The question is which of 11 crystals of space group R-3 has a band gap of 4.39 eV, within 0.20 eV. The band gap is calculated for one candidate at a time with LDA in SIESTA.

From earlier calculations, the formation energy of the candidates is as follows.

```
candidate  formation energy (eV/atom)
Pd2PtTe6                       −0.321
CdSiO3                         −2.501
HfCdO3                         −3.005
LiBiO3                         −1.415
CdPbO3                         −1.338
Li8NbO6                        −2.327
Zr2TiSe6                       −1.328
W3MoO12                        −2.446
Ba2TaBiO6                      −2.978
LiTaO3                         −3.091
KAlC2O6                        −2.252
```

Earlier results for crystals of space group R-3 show that those with a higher formation energy mostly have a smaller band gap. This guides the choice of the next candidate.

The first candidate is CdPbO3, whose band gap comes out as 0.00 eV.

This is too low, so a crystal with a lower formation energy is taken next: LiTaO3, with a formation energy of −3.091 eV/atom. It gives 4.38 eV.

Since this crystal matches the target of 4.39 eV, the search concludes with it.